Using RPBE in Elk 10.4.9, we calculate the band gap of 11 crystals that contain aluminium one by one until a value of 1.476 eV, within 0.070 eV, is found. Before these calculations, the structures were relaxed with a different method, PBE.

The mean atomic mass of each candidate is already known and is listed in the table below.

```
candidate	structure	mean atomic mass (u)
Al2NiRh	P4/mmm	53.9
AlInS3	P6_3/mmc	47.6
Al4As3P	P-43m	45.5
AlInTe3	P6_3/mmc	104.9
Y2ScAlN4	R-3m	38.2
AlIr	CsCl type	109.6
AlSb	zinc blende	74.4
GaAlN2	P-4m2	31.2
AlP	zinc blende	29.0
AlGaBi2	P-4m2	128.7
AlAs	zinc blende	51.0
```

We know from earlier results that, within crystals that contain aluminium, a higher mean atomic mass usually comes with a smaller band gap, and we let this guide the choice.

1. We begin with Al2NiRh, whose band gap comes out at 0.000 eV.
2. Too low. Following the rule of thumb, we move to a lower mean atomic mass and calculate AlP (29.0 u), which gives 1.712 eV.
3. From a straight line through the two latest results, the target should be near a mean atomic mass of 32.4 u. The nearest candidate left is GaAlN2, at 31.2 u, with a result of 2.698 eV.
4. With GaAlN2 the value moves away from the target, which shows that the mean atomic mass is not the only factor. We carry on with the search. We are above the target, so a crystal with a higher mean atomic mass comes next. For AlInS3, with 47.6 u, the value is 1.087 eV.
5. If the value changed linearly with the mean atomic mass, the target would lie at about 43.6 u. Of the candidates still open, Al4As3P (45.5 u) is the closest, and it gives 1.469 eV.

This crystal therefore meets the target of 1.476 eV within the tolerance, and the search ends after five runs.